## GaCuTe2 (I-42d): adjusting the biaxial strain in the (001) plane to match a given mean nearest-neighbour distance

Here is a search problem. For GaCuTe2 (I-42d), at which biaxial strain in the (001) plane does the mean nearest-neighbour distance come to 2.627 Å within 0.001 Å? The runs use PBE in VASP. The available settings are limited to -1.6, -0.8, 0, +0.8 and +1.6 %.

As a starting point we take +0.8 %, which gives 2.624 Å.

So far the result is too low. Here it helps that stretching a crystal usually moves its atoms apart. Following that, we move to +1.6 %, which gives 2.631 Å.

No setting meets the target. The neighbouring settings +0.8 % and +1.6 % give results on either side of 2.627 Å, yet both miss the tolerance. Of the two, +0.8 % comes closest with 2.624 Å. Drawing a straight line between them, we would expect the target at about +1.14 %.